# Selecting from crystals of three elements by their effective electron masses

Which of 14 crystals of three elements has an effective electron mass of 0.44 mₑ, within 0.03 mₑ? To answer this, PBE calculations are run in CP2K 2026.2 on one candidate after another.

For each candidate, the band gap is already known from earlier calculations. These values are listed below.

```
candidate          band gap (eV)
MgPb2F6 (P-3m1)            4.476
Ga2Ge2O7 (C2/c)            2.487
KInS2 (R-3m)               1.788
Ge3SnF8 (C2)               3.804
Y2TeSe2 (I-4m2)            0.414
La2SO2 (P-3m1)             2.996
NaAlO2 (P4_12_12)          3.549
Mg4CdO5 (Cm)               1.796
Sc3AlN4 (Pm)               1.065
SiAs2O7 (P2_1/c)           1.922
SiGeO4 (P2)                4.017
Ga2InN3 (P6_3mc)           0.472
VGaO4 (P-42_1m)            0.552
Rb4PbCl6 (R-3c)            4.314
```

For crystals of three elements, it is known from earlier results that the band gap and the effective electron mass mostly rise together: those with a larger band gap tend to have a larger effective electron mass. This served as a guide in choosing.

As a starting point, Mg4CdO5 is calculated, giving an effective electron mass of 0.30 mₑ. As this is below the target, the next candidate is SiAs2O7, whose band gap of 1.922 eV is larger. Its calculation yields 0.44 mₑ. With this result the search is complete: this crystal is the one that was looked for, and it took two runs to find it.